**Strain along [100] under uniaxial stress as a handle on the minimum direct gap of YAlGaN3 (Cm)**

So, for YAlGaN3 (Cm), we're looking for the strain along [100] under uniaxial stress where the minimum direct gap comes out at 3.88 eV, within 0.01 eV. Each run is an HSE06@PBE calculation in GPAW 26.7.0. Before any of these calculations, the crystal structures had been relaxed with PBE, which is another method. Here the choice is fixed in advance: a run is possible at -1.5, 0, +1.5 and +3 % and at no other setting.

At 0 %, the first calculation comes out at 3.83 eV. This falls short of the target. One result alone doesn't tell us which way to go, so a second run at +3 % follows and gives 3.75 eV. A straight line through the last two runs hits the target at about -1.9 %. The nearest available setting is -1.5 %, and there we get 3.88 eV. Close enough to 3.88 eV, and the search ends after three runs.